Among 12 crystals of space group R-3, which has a minimum direct gap of 7.0 eV, within 0.2 eV? We calculate the minimum direct gap for one candidate after another with mBJ in VASP 6.6.1. All structures had been relaxed with PBEsol before these calculations were made.

The candidates and their known mean atomic masses:

\begin{tabular}{lr}
\hline
candidate & mean atomic mass (u) \\
\hline
CdSnO3 & 55.8 \\
Al3InO6 & 29.2 \\
ScGaBi2O6 & 62.9 \\
HfCu2WO6 & 58.5 \\
Na2WSnO6 & 44.5 \\
AgAsS2 & 61.7 \\
AgSbO3 & 55.5 \\
TaHO3 & 46.0 \\
CaCdC2O6 & 27.3 \\
Li2NbBiO6 & 41.2 \\
Na2NbBiO6 & 44.4 \\
NaTaO3 & 50.4 \\
\hline
\end{tabular}

In earlier results for crystals of space group R-3, crystals with a higher mean atomic mass mostly have a smaller minimum direct gap. This rule, which applies to crystals of space group R-3, directs the search. Start with HfCu2WO6. The result is 0.6 eV. This is too low, so a crystal with a lower mean atomic mass is tried next: CaCdC2O6, whose mean atomic mass is 27.3 u. It gives 7.0 eV. This is the required crystal. The search took two runs.